## Finding the biaxial strain in the (10-10) plane at which Sr2IBr3 (P-6m2) has a given effective hole mass

Find the biaxial strain in the (10-10) plane for which the effective hole mass of Sr2IBr3 (P-6m2) equals 2.37 mₑ, within 0.01 mₑ. The calculations use LDA and run in VASP 6.6.1. A calculation is possible at 0, +0.75, +1.5 and +2.25 %, but at no other setting.

The first setting is +1.5 %. The value there is 2.46 mₑ. This is too high. One run does not show which way to go. So a second run is made at +0.75 %. It gives 2.53 mₑ.

By a linear estimate, the target is reached at about +2.46 %. We take +2.25 %, the nearest setting. The run gives 2.37 mₑ. This is within the tolerance, so the search ends.